Sought here is the share of Cl replaced by Br that gives TiCl2F2 (Cmmm) a lattice parameter a of 3.8942 Å within 0.0006 Å. The values come from PET-MAD-S 1.6+D3(BJ) in UPET 0.3.1. At settings other than 0, 33.3, 66.7, 83.3 and 100 %, no runs can be done.

A first calculation at 100 % returns 3.9031 Å. With the first run at a limit of the range and its value too high, the remaining choices all lie on one side. The run at 66.7 % yields 3.8985 Å. Following a straight line through the last two runs leads to about 36 %. At 33.3 %, nearest to that, the result is 3.8938 Å. The target of 3.8942 Å is met within the tolerance, and the search is complete after three runs.